**A screen of crystals of two elements for a chosen maximum zone-centre phonon frequency without LO shift**

Which of 12 crystals of two elements has a maximum zone-centre phonon frequency without LO shift of 288.2 cm⁻¹, within 10.0 cm⁻¹? We calculate the maximum zone-centre phonon frequency without LO shift with PET-OMAD-S in UPET 0.3.1, one candidate at a time. Here is the volume per atom for each candidate, taken from earlier calculations.

```
candidate	volume per atom (Å³)
CaGe2 (CdI2 type)	22.47
TiMo7 (P2/m)	15.30
TaSe4 (P4/mcc)	22.02
ZrHg3 (Cu3Au type)	20.67
Li2S (antifluorite)	15.05
Au3Pb (Cu3Au type)	19.60
HfW2 (cubic Laves)	17.91
NbW2 (I4/mmm)	16.28
CaPd5 (P6/mmm)	17.50
Au5Sb (R32)	18.09
GeO2 (C222_1)	16.33
IrPb (CsCl type)	18.83
```

Among crystals of two elements, earlier results link volume per atom and maximum zone-centre phonon frequency without LO shift: those with a larger volume per atom mostly have a lower maximum zone-centre phonon frequency without LO shift. This helps us pick.

We start with HfW2. The result is 272.0 cm⁻¹.

The result is below the target. Next: a crystal with a smaller volume per atom, namely CaPd5 (17.50 Å³). Result: 282.6 cm⁻¹.

That matches the target. The search stops here.